Using PBE in Quantum ESPRESSO, the density is calculated for one candidate after another, in order to find which of 10 crystals that contain zirconium reaches 6.258 g/cm³ within 0.200 g/cm³. The candidates are listed below together with their known mean atomic mass.

| candidate | structure | mean atomic mass (u) |
|---|---|---|
| Zr3SiO8 | P-4m2 | 35.8 |
| LaY3Zr4O14 | R-3m | 45.2 |
| ZrTiNbN3 | I4mm | 45.7 |
| Zr6Hf2C3N5 | C2 | 63.1 |
| Zr2Ag | I4/mmm | 96.8 |
| Mg2ZrTiO6 | P4/mmm | 28.4 |
| Zr3HfS8 | P-4m2 | 59.1 |
| ZrIr3B2 | P6/mmm | 114.9 |
| Zr4Al2CN | P-3m1 | 55.6 |
| ZrMoN2 | P-3m1 | 53.8 |

The choice is guided by earlier results for crystals that contain zirconium: where the mean atomic mass is higher, the density is mostly higher as well.

For Zr3SiO8, the first candidate, the calculation gives 5.386 g/cm³. To raise the result, the search moves to a higher mean atomic mass: LaY3Zr4O14, with 45.2 u, gives 5.500 g/cm³. The last two results suggest, by a linear estimate, a mean atomic mass of about 107.7 u. ZrIr3B2 is closest among those left, at 114.9 u. It yields 14.561 g/cm³. The last two results, joined by a straight line, point to a mean atomic mass of about 51.0 u. The nearest candidate left is ZrMoN2 (53.8 u), which gives 8.013 g/cm³. A straight line through the last two results puts the target at a mean atomic mass of about 37.4 u. Of the crystals left, ZrTiNbN3 comes nearest, with 45.7 u. It gives 6.936 g/cm³. The search therefore ends without a match. On the evidence of the results so far and the rule that guided the search, the wanted crystal should have a mean atomic mass between 45.2 u and 45.7 u, yet none of the untried candidates falls within that interval. The closest value obtained was that of ZrTiNbN3, at 6.936 g/cm³.